**Finding the share of Ga replaced by In that gives GaAlN2 (Cm) a chosen volume per atom**

The aim is to find the share of Ga replaced by In at which the volume per atom of GaAlN2 (Cm) reaches 12.4 Å³, within 0.1 Å³. Calculations with PBE in VASP answer this. Only the settings 0, 33.3, 66.7 and 100 % are accessible in the calculations.

The first run, at 33.3 %, gives 11.8 Å³.

The value falls short of the target. A second setting, 66.7 %, is tried to see how the result responds. It gives 12.4 Å³. With this result, the target of 12.4 Å³ is met within the tolerance. The search is complete.